Crystals of the Cu3Au type screened by bulk modulus

Target: a bulk modulus of 208.7 GPa within 10.0 GPa. Candidates: 10 crystals of the Cu3Au type. Calculations: PBEsol, CP2K, one at a time. The formation energy of each candidate is known from earlier calculations:

```
candidate	formation energy (eV/atom)
SnPb3	-0.0172
TiPt3	-0.9046
Ag3Pb	0.1117
TiNi3	-0.4924
CaSn3	-0.4079
AlNi3	-0.4507
TaPt3	-0.5944
Cd3Mo	0.3583
NbPt3	-0.5598
TiPd3	-0.6774
```

Trend for crystals of the Cu3Au type from earlier results: higher formation energy, mostly lower bulk modulus. The candidates are chosen accordingly.

For SnPb3, the first candidate, the bulk modulus is 46.5 GPa. Too low. Next candidate, lower in formation energy: TiPd3 (−0.6774 eV/atom), with 213.6 GPa. The result matches the target 208.7 GPa, so this is the crystal looked for. The search stops after two runs.